At what biaxial strain in the (111) plane does the density of Ag (fcc) come to 10.072 g/cm³, within 0.020 g/cm³? To find out, calculations were run with MACE-MPA-0 in MACE. Calculations are available only at the settings -1.5, -0.75, 0, +0.75 and +1.5 %.

At 0 %, the first calculation yields 9.940 g/cm³. The value so far is too low. Since stretching a crystal usually lowers its density, the next run used -0.75 %, which gave 10.032 g/cm³. Since the previous step was in the right direction but too short, the search goes further, to -1.5 %, where the result is 10.125 g/cm³. No available setting meets the tolerance. The settings -1.5 % and -0.75 % are neighbours, and the target of 10.072 g/cm³ lies between their results, but neither result is close enough. The closer of the two is -0.75 %, with 10.032 g/cm³. A straight line between the two results reaches the target at about -1.07 %.